**Matching a target density of states near the Fermi level within a set of crystals that contain niobium**

Which of 13 crystals that contain niobium has a density of states near the Fermi level of 0.237 states/eV per atom, to within 0.020 states/eV per atom? To answer this, candidates are calculated one after another with vdW-DF-C09 in SIESTA. All structures were first relaxed using PBEsol, and the present calculations were performed on these relaxed structures. As a basis for the selection, the table lists the previously known mean atomic mass of each candidate.

```
candidate,structure,mean atomic mass (u)
NbZnAu6,P4/mmm,167.51
NbAlPC,P3m1,40.72
KLaZrNbO6,F-43m,45.81
Nb3AlRu2,P4/mmm,84.64
NbMoSi3C5,P3m1,33.32
TaNbSi3C5,P3m1,41.82
TiNbCrN3,P3m1,39.13
HfNb2CN2,P-3m1,67.39
NbB,Cmcm,51.86
TaNb,P2_1/m,136.93
Nb2N,P-31m,66.61
NbVSi3C5,P3m1,28.82
Ti2NbCN2,I4/mmm,38.11
```

In earlier results for crystals that contain niobium, the crystals with a higher mean atomic mass mostly also have a higher density of states near the Fermi level. The search makes use of this.

Starting with Nb2N, one obtains a density of states near the Fermi level of 0.385 states/eV per atom. Since the result is too high, the search moves to a lower mean atomic mass. The candidate KLaZrNbO6, whose mean atomic mass is 45.81 u, gives 0.248 states/eV per atom. This result matches the target within the tolerance, so the crystal is the one being looked for. The search required two runs.